For WS2 (P6_3/mmc), runs with LDA in SIESTA were used to locate the strain along [1-100] under uniaxial stress that gives a maximum zone-centre phonon frequency without LO shift of 437.2 cm⁻¹ ± 0.5 cm⁻¹. Results exist for the settings 0, +1.5, +3 and +4.5 % only. Intermediate settings were not computed.

The search begins at 0 %, where the result is 443.8 cm⁻¹. The search began at the end of the range of settings. That result exceeded the target, which leaves settings in only one direction. Accordingly, +3 % followed, with a result of 437.0 cm⁻¹. With this result the target of 437.2 cm⁻¹ is met within the tolerance, and the search ends.